Matching a chosen volume per atom among crystals that contain zirconium: a worked exercise

We are given 11 crystals that contain zirconium. We look for one whose volume per atom equals 17.397 Å³ to within 0.300 Å³. Each candidate is calculated separately with PBEsol in GPAW. The table below gives the known mean atomic mass of every candidate.

\begin{tabular}{lr}
\hline
candidate & mean atomic mass (u) \\
\hline
Zr2TaSi9C12 (P31m) & 31.7 \\
ZrAg (P4/nmm) & 99.5 \\
ZrTiNb2Si4 (Pmm2) & 54.7 \\
Sr2ZrNbO6 (P4/m) & 45.5 \\
ZrTiVN (P-6m2) & 51.0 \\
ZrHfTiSiO8 (P2) & 39.5 \\
ZrTl2NiTe4 (I-42m) & 133.6 \\
ZrTiGe2 (P2/m) & 71.1 \\
ZrHfO4 (P2\_1/c) & 55.6 \\
ZrHf3O8 (Cmmm) & 62.9 \\
ZrSiC2 (Cm) & 35.8 \\
\hline
\end{tabular}

For crystals that contain zirconium, earlier results link the mean atomic mass to the volume per atom. A higher mean atomic mass mostly comes with a larger volume per atom. The search follows this trend.

We start with ZrTl2NiTe4. The calculation gives 28.539 Å³. That value is too high. A lower mean atomic mass should help, so we try ZrTiGe2 (71.1 u). The result is 17.082 Å³. The last result lies below the target. We pick ZrAg, since its mean atomic mass of 99.5 u is higher. Its result is 19.316 Å³. Consider the range that the search rule and the earlier results allow. The wanted mean atomic mass lies between 71.1 u and 99.5 u. We check the untried candidates against this range. None of them falls inside it. The best result remains 17.082 Å³, obtained for ZrTiGe2.